# Looking for the right volume per atom among crystals that contain oxygen

In this exercise, we search 9 crystals that contain oxygen for one with a volume per atom of 10.40 Å³, to within 0.10 Å³. Each candidate is calculated separately with PET-OMat-S in UPET 0.3.1. The following table gives the known mean atomic mass for each candidate.

| candidate | structure | mean atomic mass (u) |
|---|---|---|
| YCrO3 | Pnma | 38 |
| BeO | zinc blende | 13 |
| ZrHfO4 | P2_1 | 56 |
| ZrSnO4 | P-4m2 | 46 |
| Mg2CdO3 | P3m1 | 35 |
| ZrTi2GeO8 | P2 | 32 |
| K2TaNbO6 | R3m | 45 |
| TaPb2BiO6 | P4/mmm | 90 |
| BaSrTi2O6 | Fm-3m | 42 |

Earlier results for crystals that contain oxygen show that those with a higher mean atomic mass mostly have a larger volume per atom. We use this to guide the choice. Our first run is for K2TaNbO6, which gives 13.37 Å³. That is too high, so the next candidate should have a lower mean atomic mass: BeO, with 13 u. It gives 7.06 Å³. Drawing a straight line through the last two points, we expect the target at a mean atomic mass of about 30 u. We pick ZrTi2GeO8, whose mean atomic mass of 32 u is nearest, and get 12.26 Å³. This is where the search stops without a match. Going by the results so far and the rule we used to pick candidates, the crystal we want should have a mean atomic mass between 13 u and 32 u. None of the untried candidates falls in that window. The closest we got was ZrTi2GeO8, with 12.26 Å³.